The question for TiPd3 (Cu3Au type) is at which strain along [001] under uniaxial stress its density reaches 10.289 g/cm³, within 0.005 g/cm³. We are answering it with r2SCAN calculations in the unnamed plane-wave code. For now, the set of settings we can run is limited to -1.6, -0.8, 0, +0.8 and +1.6 %.

We started at 0 % and got 10.337 g/cm³. So far the result is too high. Since stretching a crystal usually lowers its density, we moved to +0.8 % next, and that gave 10.312 g/cm³.

From the last two points, a straight line hits the target at roughly +1.54 %. The closest setting on offer is +1.6 %, with a result of 10.286 g/cm³. We are now within the tolerance of the target, so no further runs are needed. In total the search took three runs.